**Finding the share of Co replaced by Rh that gives Al2CoRu (P4/mmm) a chosen lattice parameter a**

For Al2CoRu (P4/mmm), we want the share of Co replaced by Rh that gives a lattice parameter a of 4.12 Å within 0.01 Å. Calculations with r2SCAN in the unnamed plane-wave code settle this. Only the settings 0, 33.3, 66.7 and 100 % are available for runs.

Starting at 33.3 %, we get 4.16 Å.

The result lies too high. A single run shows no direction, so we add one at 0 %, giving 4.12 Å.

That is within the tolerance, which ends the search after two runs.